### Crystals of space group Cc: selection by volume per atom

This section searches 11 crystals of space group Cc for a crystal with a volume per atom of 16.0 Å³, allowing a deviation of 0.9 Å³. Calculations with PBE in VASP are carried out for one candidate after another. Each candidate's mean atomic mass is known beforehand and appears in the following table.

| candidate | mean atomic mass (u) |
|---|---|
| CuPdIr2B2 | 96 |
| Mg2VInO6 | 31 |
| Si2Ge3Sn | 65 |
| AlInO3 | 38 |
| MgZn3O4 | 36 |
| BiPO5 | 46 |
| Ga2PbO4 | 59 |
| NbBiO5 | 55 |
| GaIn2Sb3 | 111 |
| Au2PbS3 | 116 |
| Hg4GeS6 | 97 |

Earlier results for crystals of space group Cc indicate that the mean atomic mass and the volume per atom mostly rise together. Candidates with a higher mean atomic mass are therefore expected to have a larger volume per atom.

Starting with Mg2VInO6, the search obtains a volume per atom of 12.3 Å³. The value falls short of the target. The next choice is BiPO5, which has a higher mean atomic mass of 46 u, and the calculation gives 14.7 Å³. A straight line through the last two results places the target at a mean atomic mass of about 54 u. Of the remaining candidates, NbBiO5 comes nearest, with 55 u, and it gives 13.4 Å³. With NbBiO5, the result moves away from the target rather than toward it. The mean atomic mass is evidently not all that counts, and further candidates are needed. Because the last result is too low, the search moves to a crystal with a higher mean atomic mass, namely Si2Ge3Sn (65 u). The result is 24.2 Å³. Drawing a straight line through the two most recent results points to a mean atomic mass near 57 u. Among the crystals left, Ga2PbO4, at 59 u, is nearest, and its result is 15.9 Å³. That result is within the tolerance, so this is the crystal that was sought.